## Search among crystals that contain gallium for a set maximum zone-centre phonon frequency without LO shift

Which of these 10 crystals that contain gallium has a maximum zone-centre phonon frequency without LO shift of 569.3 cm⁻¹, within 20.0 cm⁻¹? We calculate the maximum zone-centre phonon frequency without LO shift one candidate at a time, using PET-OMat-S in UPET. The table lists the bulk modulus for each candidate, from earlier calculations.

| candidate | structure | bulk modulus (GPa) |
|---|---|---|
| Ga2CS | P3m1 | 76 |
| TaNbGa2N4 | P-6m2 | 263 |
| Sc3Al3Ga2Ni | P-62m | 93 |
| Sc5GaN6 | P-62m | 161 |
| Ga2InBi2P | P3m1 | 38 |
| Li2ScGaO4 | C2/m | 106 |
| Al3Ga3As4P2 | Cm | 68 |
| BaGa2 | P6/mmm | 33 |
| La2AlGaO6 | P4/mmm | 183 |
| Hf6Ga2Mo | P-62m | 111 |

Earlier results for crystals that contain gallium show that a higher bulk modulus mostly goes with a higher maximum zone-centre phonon frequency without LO shift. This guides the choice.

The first run is on Al3Ga3As4P2. It gives 411.3 cm⁻¹. Too low. We choose Li2ScGaO4, with a higher bulk modulus of 106 GPa. It gives 563.4 cm⁻¹. This is the crystal in question, and the search is done.